This search seeks the pressure for which Lu (hcp) has a maximum zone-centre phonon frequency without LO shift of 142.2 cm⁻¹, with a tolerance of 1.0 cm⁻¹. Each run is an r2SCAN calculation performed in the unnamed plane-wave code. Calculations are available only at the following settings: 0, 2, 4 and 8 GPa.

At 0 GPa, the initial calculation yields 128.3 cm⁻¹.

The initial calculation was made at an extreme setting and produced a value below the target. This leaves only settings on one side, and the search proceeds to 2 GPa, for which the result is 135.8 cm⁻¹.

A straight line through the last two results reaches the target at about 3.7 GPa. The nearest available setting, 4 GPa, gives 142.2 cm⁻¹.

The result lies within the tolerance, so the search is concluded.